Which pressure gives Hf2WMo3N6 (P3m1) the density I want

To find the pressure at which the density of Hf2WMo3N6 (P3m1) comes to 12.295 g/cm³, give or take 0.010 g/cm³, I did a series of PBEsol runs in VASP. I have 0, 1.5, 3, 4.5 and 6 GPa to choose from when setting up runs, and nothing in between.

First run: 0 GPa, result 12.139 g/cm³. The result so far is too low. Since pressure raises the density, I moved to 3 GPa, which gives 12.246 g/cm³.

Drawing a straight line through the last two results puts the target near 4.4 GPa. So next is 4.5 GPa, giving 12.299 g/cm³. The target of 12.295 g/cm³ is met within the tolerance, and the search stops.